The task is to find the biaxial strain in the (010) plane that gives AuSn4 (Ccce) a density of 8.636 g/cm³ within 0.010 g/cm³. Each run is a PET-MAD-S 1.6 calculation in UPET. The set of possible settings is fixed: -0.75, 0, +0.75 and +1.5 %.

I started at 0 %, which gives 8.721 g/cm³. So far the value is too high. The next setting follows from the fact that stretching a crystal usually lowers its density, which points to +1.5 %. Its result is 8.613 g/cm³.

Since the results at 0 % and +1.5 % bracket the target, I ran +0.75 % next, which lies between them. It gives 8.666 g/cm³. The search ends without a match. The results for +0.75 % and +1.5 %, which are adjacent settings, bracket 8.636 g/cm³, yet both miss the tolerance. Best is +1.5 % with 8.613 g/cm³, and interpolating linearly gives about +1.17 %.